Task: find the biaxial strain in the (111) plane at which the density of ZnS (zinc blende) reaches 3.982 g/cm³, within 0.005 g/cm³. Calculations use MS-PBEl in VASP. Runs are possible at -0.5, 0, +0.5 and +1 % only.

We begin at 0 % and get 4.010 g/cm³. The last result was too high. The next step follows because stretching a crystal usually lowers its density. It is +0.5 %, which gives 3.979 g/cm³. That meets the target of 3.982 g/cm³ within the tolerance. No further runs are needed.